Calculations with PBE0 in PySCF are used to find the pressure at which KAgBr2 (P-3m1) has a band gap of 3.828 eV, within 0.006 eV. All structures had previously been relaxed using r2SCAN. Runs are possible only at the following settings: 0, 1, 2 and 3 GPa.

The first run, at 0 GPa, gives 3.752 eV. The first run was made at one end of the available settings, and its value was too low. Only settings on one side remain, so 2 GPa was run next. It gave 3.831 eV.

The target of 3.828 eV is thereby met within the tolerance. No further runs are needed. For exactly 3.828 eV, interpolation between the runs indicates a setting of about 1.92 GPa.